Locating the share of Ta replaced by V at which TaN (WC type) attains a given density of states near the Fermi level

The aim here is to find the share of Ta replaced by V for which TaN (WC type) has a density of states near the Fermi level of 0.17 states/eV per atom, within 0.01 states/eV per atom, using LAK calculations in VASP. Runs are limited to 0, 33.3, 66.7 and 100 %, and no intermediate settings are available.

Starting at 66.7 %, we obtain 0.11 states/eV per atom. This is too low, and a single run does not show which way to go, so a second run is made at 0 %. It gives 0.03 states/eV per atom. Reversing direction after a step that went the wrong way, we run at 100 % and find 0.17 states/eV per atom. The result is within the tolerance of the target value, so no further runs are needed.